## Choosing the pressure for RuO4 (C2/c) to reach a set band gap

The target is a band gap of 2.26 eV for RuO4 (C2/c), to within 0.01 eV. Runs with r2SCAN+rVV10 in VASP 6.6.1 at different values of the pressure are used to locate it. We were able to run the calculations at 0, 2, 4, 6 and 8 GPa, and at no other settings.

The first run, at 0 GPa, gives 2.57 eV.
The starting setting was at one end of the range, and the value it produced is too high. This leaves only settings on one side to try. We therefore continue with 4 GPa, which yields 2.36 eV.
A straight line through the last two runs reaches the target at about 5.9 GPa. The nearest available setting is 6 GPa, which gives 2.28 eV.
The last step went the right way but not far enough, so the next run is at 8 GPa, further on. It gives 2.22 eV.
The search ends without a setting inside the tolerance. The target of 2.26 eV falls between the results for 6 GPa and 8 GPa, which are adjacent among the available settings, yet both miss it. 6 GPa comes closest, with 2.28 eV. Interpolating linearly between the two gives an estimate of about 6.7 GPa.